At which biaxial strain in the (001) plane does the volume per atom of BaZr2PbO6 (P4/mmm) reach 14.69 Å³, within 0.02 Å³? PBE calculations in Quantum ESPRESSO are used to find out. Only -1, -0.5, 0, +0.5 and +1 % can be used as settings for the runs.

The first run, at 0 %, gives 14.91 Å³. The current value is too high. It is known that stretching a crystal usually gives it more volume. Accordingly, -0.5 % comes next and yields 14.80 Å³.

By a linear estimate, the target lies at about -1.00 %. The next run uses -1 %, the nearest available, and gives 14.70 Å³. That matches the target of 14.69 Å³ within the tolerance, and the search stops here.